### Pressure and the lattice parameter c of Sr2CeWS6 (P4/mmm)

The question here is at which pressure the lattice parameter c of Sr2CeWS6 (P4/mmm) comes within 0.010 Å of 9.707 Å. I answered it with SevenNet-0 calculations in SevenNet. I can only run the calculation at the following settings: 0, 2, 4 and 8 GPa.

At 0 GPa, the first run gives 10.004 Å.

So far the value is too high. Since pressure usually shortens the lattice parameters, I moved to 2 GPa, which gives 9.904 Å.

The linear estimate from the last two runs is about 5.9 GPa. I used 4 GPa, the nearest setting available, and it gives 9.826 Å.

Taking the last two runs and joining them by a straight line gives about 7.1 GPa for the target. Running 8 GPa, the closest available, gives 9.705 Å.

With this result the search is finished, after four runs in total.